## Which of the crystals that contain cadmium has the required effective hole mass

The problem is to find which of 12 crystals that contain cadmium has an effective hole mass of 0.645 mₑ, within 0.030 mₑ. The effective hole mass is calculated with optB88-vdW in CP2K 2026.2, for one candidate at a time. The table below lists the band gap of the candidates, as obtained in earlier calculations.

| candidate | structure | band gap (eV) |
|---|---|---|
| Sc2CdS4 | spinel | 0.97 |
| Zn3CdSeS3 | Cm | 1.30 |
| Zn3CdSeS3 | P3m1 | 1.16 |
| Al2CdS4 | spinel | 2.45 |
| CdS | zinc blende | 0.88 |
| Y2CdS4 | spinel | 1.11 |
| In2CdS4 | spinel | 0.86 |
| CsLuCdS3 | Cmcm | 2.55 |
| CsLuCdTe3 | Cmcm | 1.54 |
| ZnCd3SeS3 | Cm | 0.82 |
| Ca2CdSnCl8 | P4mm | 1.84 |
| CsCdCl3 | cubic perovskite | 1.68 |

The choice is guided by a tendency seen in earlier results for crystals that contain cadmium: a larger band gap mostly goes with a larger effective hole mass.

1. We begin with CsLuCdTe3, for which the calculation gives 0.340 mₑ.
2. Since the value is too low, the next candidate should have a larger band gap. We choose Ca2CdSnCl8 (1.84 eV), which gives 2.927 mₑ.
3. A straight line through the last two results puts the target at a band gap of about 1.58 eV. Of the remaining candidates, CsCdCl3 comes nearest (1.68 eV), and it gives 0.622 mₑ.

The value is within the tolerance of the target, and this crystal is the one sought.